# A crystal with a given surface energy among films with (11-20) faces

Which of 10 films with (11-20) faces has a surface energy of 0.576 J/m², within 0.040 J/m²? The surface energy is calculated one candidate at a time with MACE-MPA-0 in MACE 0.3.16.

The following table gives the mean nearest-neighbour distance of every candidate. The values come from earlier calculations.

| candidate | crystal structure | film | mean nearest-neighbour distance (Å) |
|---|---|---|---|
| Al5As2P3(11-20) | R3m | 3.9 Å | 2.335 |
| InNiCu(11-20) | P3m1 | 6.3 Å | 2.586 |
| MgReN2(11-20) | P6_3/mmc | 4.3 Å | 2.011 |
| Pd2BiSb(11-20) | P-6m2 | 10.5 Å | 2.729 |
| MgAu2Sn2Pb(11-20) | R3m | 9.2 Å | 2.815 |
| Al2O3(11-20) | R3m | 7.6 Å | 1.802 |
| HgCdTe2(11-20) | P3m1 | 7.0 Å | 2.818 |
| Li2SnN2(11-20) | P-3m1 | 9.8 Å | 2.087 |
| Ga2InB2Sb5(11-20) | R3m | 8.2 Å | 2.436 |
| Ga5SbAs2P2(11-20) | R3m | 8.1 Å | 2.418 |

Earlier results for films with (11-20) faces show that those with a larger mean nearest-neighbour distance mostly have a lower surface energy. This guides the choice. A first calculation on Li2SnN2(11-20) gives 1.211 J/m². Too high. Next is InNiCu(11-20), whose mean nearest-neighbour distance is larger at 2.586 Å. The result is 1.031 J/m². This is too high. A crystal with a larger mean nearest-neighbour distance is next: HgCdTe2(11-20), with 2.818 Å. It gives 0.119 J/m². From a straight line through the last two points, the target lies near a mean nearest-neighbour distance of 2.702 Å. We take Pd2BiSb(11-20), at 2.729 Å, and get 0.670 J/m². A linear estimate from the last two results gives a mean nearest-neighbour distance of about 2.744 Å. The closest remaining candidate is MgAu2Sn2Pb(11-20) (2.815 Å), which gives 0.516 J/m². The search ends without a match. Based on the results so far and the search rule, the wanted crystal should have a mean nearest-neighbour distance between 2.729 Å and 2.815 Å. No untried candidate falls in that range. The closest result was for MgAu2Sn2Pb(11-20), at 0.516 J/m².